The following runs, performed with TASK in GPAW, seek the pressure that brings the band gap of SiO2 (rutile) to 7.923 eV, with a tolerance of 0.020 eV. The crystal structures had been relaxed with PBEsol before these calculations were performed. Calculations are available only at the following settings: 0, 2.5, 5 and 7.5 GPa.

The first run, at 0 GPa, gives 7.772 eV. At the extreme setting used first, the value was too low. This leaves only the settings on one side to be tried. The run at 5 GPa gives 8.050 eV. The straight line defined by the last two runs meets the target at approximately 2.7 GPa. The next run is therefore made at 2.5 GPa, the nearest available setting, giving 7.913 eV. This lies within the tolerance around the target of 7.923 eV, and the search ends after three runs.

A complete list of the runs, arranged in the order in which they were made, is given in the table below.

```
pressure (GPa)  band gap (eV)
0                       7.772
5                       8.050
2.5                     7.913
```